We determine the thickness of a film with (100) faces at which the mean nearest-neighbour distance of WSi2 (I4/mmm) reaches 2.552 Å within 0.004 Å, using PBE calculations in CP2K. Calculations are available only at the following settings: 4.8, 6.5, 8.1 and 9.7 Å.

An initial run at 4.8 Å gives 2.490 Å. An extreme setting was tried first. Its result was too low, which leaves only the settings on one side of it. Of these, 6.5 Å is run next and gives 2.554 Å. As this is within tolerance of the target value, no further runs are needed.